# Looking through crystals of space group P3m1 for a given band gap

Which of these 10 crystals of space group P3m1 has a band gap of 1.1 eV, within 0.1 eV? We find out by running HSE03 in the unnamed plane-wave code on one candidate at a time. We don't relax the structures in these runs. That step uses PBE, a different method, and happens first.

The table gives the mean atomic mass of each candidate, which we know from the start:

| candidate | mean atomic mass (u) |
|---|---|
| Cd2SeS | 84.0 |
| Mg3HgSeS3 | 56.1 |
| AlInAsP | 61.9 |
| Cd6TeSe4S | 95.8 |
| ZrSiC2 | 35.8 |
| ScAlP2 | 33.5 |
| Cd2TeS | 96.1 |
| Hg6TeSe4S | 139.9 |
| Mg6TeSe4S | 51.8 |
| Zn6TeSe4S | 72.3 |

For crystals of space group P3m1, earlier results tell us something useful: when the mean atomic mass is higher, the band gap is mostly smaller. So we let the mean atomic mass steer the search.

We begin with AlInAsP and get 1.3 eV. The result is above the target, so we go for a higher mean atomic mass. With Zn6TeSe4S, at 72.3 u, we get 1.1 eV. So this is the crystal we are looking for, and we stop after two runs.